Which pressure gives Se (P3_221) a minimum direct gap of 0.44 eV, within 0.04 eV? Runs with r2SCAN+D3(BJ) in VASP settle the question. Calculations are available only at the following settings: 0, 2, 4 and 6 GPa.

Starting at 0 GPa, the value comes out as 1.28 eV. A value that is too high at an extreme setting leaves one direction open. The search moves to 4 GPa, which gives 0.61 eV. The change was in the right direction but too small. Going on to 6 GPa gives 0.44 eV. This is within the tolerance, which ends the search after three runs.